### A search over the strain along [001] under uniaxial stress for a wanted mean nearest-neighbour distance of Ti6AuIr (Pm-3)

The question here is which strain along [001] under uniaxial stress gives Ti6AuIr (Pm-3) a mean nearest-neighbour distance of 2.5625 Å, to within 0.0007 Å. Calculations with PET-MAD-S 1.6, run in UPET 0.3.1, are used to answer it. We can perform runs at -1.5, 0, +1.5 and +3 %, but at no other settings.

The first run, at 0 %, gives 2.5599 Å.

The present result is too low, and stretching a crystal usually moves its atoms apart. This points to +3 % as the next setting. There the value comes out at 2.5629 Å. This value satisfies the tolerance, so the protocol stops at this point.